To find the biaxial strain in the (0001) plane at which AlGa2N3 (R3) attains a minimum direct gap of 2.233 eV, within 0.020 eV, we performed a series of vdW-DF2 calculations with SIESTA 5.4.2. Prior to these calculations, the crystal structures were relaxed with PBE. Since runs are possible only at -1.2, 0, +1.2 and +2.4 %, the answer is restricted to these values.

The first calculation, at +1.2 %, gives 2.453 eV.

The value is above the target, but a single point cannot reveal which way to move, so a further calculation at 0 % was performed. It gives 2.605 eV.

From a linear estimate through the previous two runs, the target should lie at about +2.9 %. The closest setting that can be used is +2.4 %, and it gives 2.246 eV.

This is close enough to the target of 2.233 eV to fall within the tolerance, which ended the search.